The candidates are 10 crystals that contain tin. The goal is a band gap of 2.19 eV, within 0.09 eV. Each candidate is calculated separately with WC in GPAW. The calculations start from structures that had already been relaxed with PBEsol.

The table below gives the known mean atomic mass of each candidate.

```
candidate     structure  mean atomic mass (u)
Hf3SnO8           P-4m2                 65.18
WSnO5              I4mm                 54.65
Si2SnPbS6            R3                 57.44
Si2GeSnO8            Pm                 31.29
Ge5Sn3            P-43m                 89.91
AuPtSn8            C222                134.17
CdSnPbS3           P3m1                 89.08
Lu6ZnSnC2        P4/mmm                125.79
SnSe        zinc blende                 98.84
Zn2Sn2SeS3         P3m1                 67.92
```

The choice of candidates is guided by earlier results for crystals that contain tin. In these, the band gap is mostly smaller when the mean atomic mass is higher.

The search begins with Si2SnPbS6, which gives a band gap of 1.14 eV. This result is too low. The next candidate therefore has a lower mean atomic mass. It is Si2GeSnO8, with a mean atomic mass of 31.29 u. Its result is 2.28 eV. The sought crystal has been found. No further candidates are checked.